Among 13 crystals that contain vanadium, I looked for one with a volume per atom of 13.471 Å³ (within 0.200 Å³), calculating candidates one by one with r2SCAN+SOC in the unnamed code.

Each candidate's mean atomic mass, which was available beforehand, is given below.

\begin{tabular}{lr}
\hline
candidate & mean atomic mass (u) \\
\hline
VAlMoGe3 (Cm) & 65.3 \\
VIr3 (P6\_3/mmc) & 156.9 \\
VRh3 (P6\_3/mmc) & 89.9 \\
TaV2 (cubic Laves) & 94.3 \\
TaV (CsCl type) & 115.9 \\
Ti2VC3 (Immm) & 30.5 \\
V6CN2 (P-31m) & 38.4 \\
VMoN (Imma) & 53.6 \\
VRuSb (half-Heusler) & 91.3 \\
Ti2V2Si4As3P (I4mm) & 47.1 \\
V3MoSi2 (Fmm2) & 50.8 \\
ZrVW2N2 (Amm2) & 89.6 \\
VMoC2 (R3m) & 42.7 \\
\hline
\end{tabular}

Earlier results for crystals that contain vanadium show that those with a higher mean atomic mass mostly also have a larger volume per atom, and this is used to guide the choice of candidates.

The calculation for ZrVW2N2, the first candidate, gives 12.738 Å³. The value is too low. Moving to a higher mean atomic mass, the next candidate was TaV2, with 94.3 u, and it gave 14.878 Å³. The value is too high. Moving to a lower mean atomic mass, the next candidate was VRh3, with 89.9 u, and it gave 13.415 Å³. This crystal is accordingly the one that was being looked for, and no further candidates need to be examined.